We seek the biaxial strain in the (100) plane that brings the mean nearest-neighbour distance of CdHg2S3 (Cm) to 2.515 Å. The tolerance is 0.002 Å. Calculations use PET-MAD-S 1.6+D3(BJ) in UPET. Calculations are available only at -3, -2, -1 and 0 %.

A first run at 0 % yields 2.539 Å. The value so far is too high. Since stretching a crystal usually moves its atoms apart, the next run uses -1 %. It gives 2.529 Å. A linear estimate from the last two runs gives about -2.4 %. We run at -2 %, the closest setting, and obtain 2.515 Å. It matches the target of 2.515 Å within the tolerance. No further runs are needed.